## Screening crystals that contain caesium by band gap

The aim is to find which of 9 crystals that contain caesium has a band gap of 5.5 eV to within 0.2 eV. Candidates are taken one at a time and calculated with HSE06@PBE in GPAW. We took the structures as relaxed with PBE and did not relax them again.

Below are the candidates together with their known mean atomic mass.

```json
[
  {"candidate": "CsSrCl3 (P1)", "mean atomic mass (u)": 65},
  {"candidate": "Cs2YAgCl6 (Fm-3m)", "mean atomic mass (u)": 68},
  {"candidate": "CsNaH2O2 (Pm)", "mean atomic mass (u)": 32},
  {"candidate": "Cs2BrCl (P4/mmm)", "mean atomic mass (u)": 95},
  {"candidate": "CsLi2I3 (Immm)", "mean atomic mass (u)": 88},
  {"candidate": "Cs2TlSbBr6 (Fm-3m)", "mean atomic mass (u)": 107},
  {"candidate": "CsSrI2Cl (Pm)", "mean atomic mass (u)": 102},
  {"candidate": "Cs6InAs3 (P2_1/m)", "mean atomic mass (u)": 114},
  {"candidate": "CsPbF3 (cubic perovskite)", "mean atomic mass (u)": 79}
]
```

In crystals that contain caesium, as earlier results show, the band gap mostly decreases as the mean atomic mass becomes higher. This served as our guide in the search. The search begins with CsPbF3. Its band gap is 4.0 eV. To bring the value up, we take CsSrCl3, which has a lower mean atomic mass (65 u). This gives 6.3 eV. A straight-line estimate through the latest two results gives a mean atomic mass of about 70 u. Of the candidates not yet calculated, Cs2YAgCl6 lies nearest, at 68 u, and yields 5.3 eV. This is the crystal we were looking for, so the search ends here.